This section seeks the thickness of a hydrogen-capped film with (110) faces for which SiC (zinc blende) attains an ionisation energy of 5.076 eV, allowing a deviation of 0.004 eV. The ionisation energy is calculated with PBEsol+D3 using GPAW. Runs were possible at 6.2, 9.2, 12.3 and 15.4 Å only, and the discussion below is confined to these settings.

The first calculation, at 15.4 Å, gives 5.055 eV.
With the initial run placed at the end of the range and its result lying below the target, every remaining candidate setting lies on a single side. Of these, 12.3 Å is taken next, and it gives 5.062 eV.
The previous step brought the value closer to the target without reaching it. Continuing in the same direction, a run at 6.2 Å yields 5.135 eV.
Since the results at 6.2 Å and 12.3 Å bracket the target, an intermediate setting, 9.2 Å, is chosen next. The result is 5.078 eV.
With this result, the target of 5.076 eV is met within the tolerance, and the search concludes after four runs.